# Finding the pressure that gives Sb (Pm-3m) a chosen density

This search looks for the pressure that gives Sb (Pm-3m) a density of 7.0 g/cm³, to within 0.1 g/cm³. Each run is a PET-OMat-S calculation in UPET. Calculations are available only at 0, 2, 4, 6 and 8 GPa.

A first calculation at 0 GPa yields 6.8 g/cm³.
So far the value was too low. The search moved to 4 GPa because pressure raises the density. This run gave 7.2 g/cm³.
A linear estimate from the last two runs puts the target near 2.0 GPa. The closest setting is 2 GPa, which gives 7.0 g/cm³.
This is close enough to the target. The search took three runs in all.